The target is a formation energy of −0.3307 eV/atom for Mg2SiGeN4 (Pc), with a tolerance of 0.0400 eV/atom. The setting varied is share of Mg replaced by Sn. Each run is a SevenNet-0 calculation in SevenNet. The choice of setting is limited to 0, 25, 50, 75 and 100 %.

Starting at 50 % gives a value of −0.4481 eV/atom. This is too low. One run does not show which way to go, so a second run is made at 25 %. It gives −0.6613 eV/atom. The next setting comes from a straight line through the last two runs, which gives about 64 %. The nearest available choice is 75 %. The run there gives −0.3193 eV/atom. That is within the allowed distance from −0.3307 eV/atom. The search is complete.